We search 11 crystals of space group R-3m for a volume per atom of 32.08 Å³. The tolerance is 0.50 Å³. Candidates are calculated one after the other with PBE in VASP 6.6.1. We already know the mean atomic mass of all candidates. The table shows it.

```
candidate	mean atomic mass (u)
AlAuTe2	120
TaNbIn2Fe4	91
GeBi2Te4	143
Ti4NbN5	35
SnP3	53
YAlN2	36
BaNb2V2O11	38
Y5Al2N7	43
Sc4AlN5	28
Dy4Fe3C6	68
Li2ICl	44
```

The choice follows a trend from earlier results for crystals of space group R-3m: where the mean atomic mass is higher, the volume per atom is mostly larger.

For BaNb2V2O11, the first candidate, the volume per atom is 16.19 Å³. Since the value is too low, we try AlAuTe2. Its mean atomic mass of 120 u is higher. The result is 24.58 Å³. Since this is too low, a crystal with a higher mean atomic mass is taken next: GeBi2Te4, with a mean atomic mass of 143 u, which gives 32.07 Å³. It meets the target within the tolerance. The search ends after three runs.